Among 14 films that contain oxygen, we looked for an electron affinity of 2.63 eV to within 0.10 eV, calculating one candidate at a time with PBEsol in Quantum ESPRESSO. Each candidate's band gap had been calculated earlier. These values are given below.

| candidate | crystal structure | film | band gap (eV) |
|---|---|---|---|
| MgO2(11-20) | R-3m | 4.8 Å | 1.98 |
| La2ScAlO6(11-20) | R-3 | 8.3 Å | 3.60 |
| HfTiO4(001) | C2/m | 14.5 Å | 2.96 |
| Cs2BrClO6(010) | Cm | 9.6 Å | 4.25 |
| CdTiO3(10-11) | R-3 | 13.0 Å | 2.74 |
| NaNbO3(10-11) | R-3 | 13.3 Å | 3.86 |
| TaNO(110) | P2_1/c | 7.0 Å | 1.75 |
| KClO3(010) | – | 8 Å, O at the surface | 5.04 |
| Bi2SO2(101) | I4/mmm | 3.6 Å | 1.82 |
| ScInO3(11-20) | P3m1 | 10.1 Å | 1.82 |
| SiGeN2O(010) | Cc | 8.5 Å | 2.37 |
| Mg3Zn2O5(010) | Immm | 6.4 Å | 2.43 |
| Sr2ScVO6(100) | I4/m | 11.1 Å | 1.70 |
| LaCO(010) | C2/m | 5.9 Å | 2.65 |

We used a trend from earlier results for films that contain oxygen: those with a larger band gap mostly have a smaller electron affinity.

A first calculation for HfTiO4(001) gave 3.93 eV. This was too high, so a crystal with a larger band gap came next: NaNbO3(10-11), whose band gap is 3.86 eV. It gave 2.69 eV. NaNbO3(10-11) gave 2.69 eV, which met the target. That was two runs in total.